Finding the biaxial strain in the (110) plane that gives GaCuS2 (I-42d) a chosen density

We look for the biaxial strain in the (110) plane at which GaCuS2 (I-42d) has a density of 4.485 g/cm³. A result within 0.010 g/cm³ of this counts as a match. All runs use PET-OMAD-S in UPET. Only the following settings are open to us for calculations: -3.6, -2.4, -1.2 and 0 %. Any answer must come from one of these.

To start, we run the calculation at -3.6 %. It gives 4.682 g/cm³. At this point the result is too high. Here a basic fact helps us: stretching a crystal usually lowers its density. Following it, we choose -2.4 % for the next run and obtain 4.617 g/cm³. A straight line through the last two runs reaches the target at about 0.0 %. The nearest setting available is 0 %, and it gives 4.486 g/cm³. That result lies within the tolerance, and we can stop here. The search took three runs.